# Searching crystals of space group P-3m1 for a wanted minimum direct gap

I want to find which of 12 crystals of space group P-3m1 has a minimum direct gap of 6.1 eV, within 0.2 eV. I calculate the minimum direct gap for one candidate at a time with PBEsol in GPAW. Before these runs, the structures were relaxed with PBE. Candidates with their mean atomic mass, known in advance:

```
candidate   mean atomic mass (u)
CsAg3O2                     81.4
Ge3Te2S                     84.2
BaMg2Sb2                    85.9
AlGa2InO6                   37.7
LaAl2BiO6                   49.8
AlGaCu2O4                   36.0
BaMg2P2                     49.6
Bi2O3                       93.2
AlGa3Cu4O8                  38.6
Na5LiF6                     19.7
Na2TiF6                     23.1
Ge2PbTe3                   122.5
```

Among crystals of space group P-3m1, a higher mean atomic mass has mostly gone with a smaller minimum direct gap in earlier results, so I let that guide the choice.

1. The first candidate is Ge3Te2S, and its minimum direct gap comes out as 0.3 eV.
2. To bring the value up I chose Na5LiF6, whose mean atomic mass of 19.7 u is lower. Its result is 6.1 eV.

Good enough: this crystal meets the target, and it took two runs.